The task is to find, among 14 crystals that contain magnesium, one whose Fermi velocity is 6.20 ×10⁵ m/s within 0.30 ×10⁵ m/s. Calculations use r2SCAN in GPAW 26.7.0, one crystal at a time. Structures were relaxed beforehand with PBEsol.

Each candidate's mean atomic mass is known beforehand, as listed below.

| candidate | mean atomic mass (u) |
|---|---|
| Mg3Al (Cu3Au type) | 25.0 |
| LuMg3 (Cu3Au type) | 62.0 |
| MgNi2Ge (Heusler) | 53.6 |
| MgAg (CsCl type) | 66.1 |
| YMg (CsCl type) | 56.6 |
| MgAgPdSn (F-43m) | 89.3 |
| MgInAg2 (Heusler) | 88.7 |
| MgInNi2 (Heusler) | 64.1 |
| MgCdAg2 (Heusler) | 88.1 |
| MgZn2Ag (Heusler) | 65.7 |
| MgCuSn (half-Heusler) | 68.9 |
| Mg3In (Cu3Au type) | 46.9 |
| Li2MgIn (Heusler) | 38.3 |
| MgCuPdSn (F-43m) | 78.2 |

Among crystals that contain magnesium, a higher mean atomic mass has mostly gone with a higher Fermi velocity in earlier results, and the choice follows this.

Calculated first, YMg has a Fermi velocity of 3.37 ×10⁵ m/s. That is too low, so a crystal with a higher mean atomic mass is next: MgCuSn, at 68.9 u. It gives 10.29 ×10⁵ m/s. On a straight line through the last two points, the target lies near a mean atomic mass of 61.6 u. LuMg3 (62.0 u) is nearest and yields 5.86 ×10⁵ m/s. A linear estimate gives a mean atomic mass of about 62.5 u. The closest remaining candidate is MgInNi2, at 64.1 u, with 5.90 ×10⁵ m/s. That matches the target of 6.20 ×10⁵ m/s, so this is the crystal sought. The search ends after four runs.